Worked exercise: finding the strain along [001] under uniaxial stress that gives K2PtCl4 (P4/mmm) a chosen volume per atom

Our target is a volume per atom of 28.48 Å³ for K2PtCl4 (P4/mmm), with a tolerance of 0.02 Å³. The quantity to vary is the strain along [001] under uniaxial stress. Calculations are done with PBEsol in Quantum ESPRESSO 7.5. The calculations are limited to the settings -1.5, -0.75, 0, +0.75 and +1.5 %.

At +0.75 %, the calculation gives 28.35 Å³. The value so far is too low. We know that stretching a crystal usually gives it more volume. This tells us which side to search. The next setting is +1.5 %, and it gives 28.48 Å³. This lies within the tolerance, so we are done.